The search covers 9 crystals of four elements, looking for an effective electron mass of 0.610 mₑ with a tolerance of 0.020 mₑ. Each candidate is calculated separately with PBE in SIESTA 5.4.2.

Earlier calculations provide the minimum direct gap of all candidates, as summarized below.

```
candidate,structure,minimum direct gap (eV)
BaZr2PbO6,Pm,3.5
Li2AlAgN2,Pmn2_1,0.4
NaAuBrCl,R3m,0.6
LaScPbO4,I4mm,2.2
ScGa2InO6,P3m1,1.7
Cs3Na3Br2O2,Fmmm,1.0
BaHfAl2O6,R32,3.2
HfSiGe2O8,P3,3.5
ZnCdW2O8,P2,2.9
```

Earlier results show a trend among crystals of four elements: the minimum direct gap and the effective electron mass mostly rise together, so a larger minimum direct gap points to a larger effective electron mass. The candidates are chosen accordingly. HfSiGe2O8 comes first and gives 0.826 mₑ. The value is too high, which points to a smaller minimum direct gap. The next candidate, BaHfAl2O6 at 3.2 eV, gives 0.605 mₑ. This crystal meets the target of 0.610 mₑ, so the search ends after two runs.